Finding the biaxial strain in the (10-10) plane that gives Cs4MgAs2Cl12 (R-3m) a chosen volume per atom

The aim is to find the biaxial strain in the (10-10) plane at which Cs4MgAs2Cl12 (R-3m) has a volume per atom of 28.57 Å³, within 0.03 Å³. The runs were made with PBEsol in VASP 6.6.1. For this question the available settings are -0.5, 0, +0.5 and +1 %. No other values can be computed.

The result of the first run, at 0 %, is 28.77 Å³. It is known that stretching a crystal usually gives it more volume. As the value obtained so far is too high, the search moves to -0.5 %, and the result there is 28.57 Å³. The result lies within the tolerance, and the search stops here.